In this exercise we look for the strain along [100] under uniaxial stress at which HfCd2Cu4SnS8 (Amm2) has a band gap of 0.45 eV, within 0.01 eV. The calculations are done with PBEsol in VASP. Runs are available only at -1.6, -0.8, 0, +0.8 and +1.6 %, and no intermediate settings may be used.

At 0 %, the starting point, the result is 0.40 eV. This is too low, and a single run does not tell us which way to go, so we make a second run at +0.8 %. It gives 0.38 eV. Drawing a straight line through the last two results, we expect the target near -2.00 %. We therefore run at -1.6 %, the closest setting available, and obtain 0.45 eV. Since this is close enough to the target of 0.45 eV, no further runs are needed.